I want to find the biaxial strain in the (100) plane at which Cu3Ag3Pt (Cmcm) has a density of 11.842 g/cm³, within 0.007 g/cm³. For this I use PBEsol in VASP. Keep in mind that the only settings I am able to compute are -0.5, 0, +0.5 and +1 %.

I begin at 0 %, which gives 11.883 g/cm³.

The current result is too high. I use the fact that stretching a crystal usually lowers its density, so +1 % is the natural next step. It gives 11.797 g/cm³.

A linear estimate based on the last two runs points to about +0.48 %. At +0.5 %, the nearest available setting, the result is 11.838 g/cm³.

This is near enough to 11.842 g/cm³, and the search is finished.